Task: find the thickness of a film with (010) faces that brings the mean nearest-neighbour distance of AlB3As2P2 (Cm) to 2.0236 Å (tolerance 0.0030 Å). Method: PBEsol, program: VASP 6.6.1. Admissible settings: 3.4, 5.1, 6.8 and 8.5 Å. No intermediate values can be computed.

The search begins at 3.4 Å, where the value is 1.9561 Å.

The first run lies at a limit of the range, and its result is too low. Only one direction is left. The run at 6.8 Å gives 2.0250 Å. The result lies within the tolerance, and the search stops here, after two runs.